Calculations with LDA in VASP determine at which strain along [001] under uniaxial stress the volume per atom of WMoO6 (Imma) reaches 13.74 Å³ within 0.02 Å³. Computations were restricted to 0, +1.2, +2.4 and +3.6 %.

The calculation at 0 % comes first and gives 13.62 Å³. As stretching a crystal usually gives it more volume and the result so far is too low, the search moves to +2.4 %, giving 13.84 Å³.

A straight line through the last two runs reaches the target at about +1.3 %. The nearest available setting, +1.2 %, gives 13.73 Å³. The result matches the target of 13.74 Å³ within tolerance, and no further runs are needed.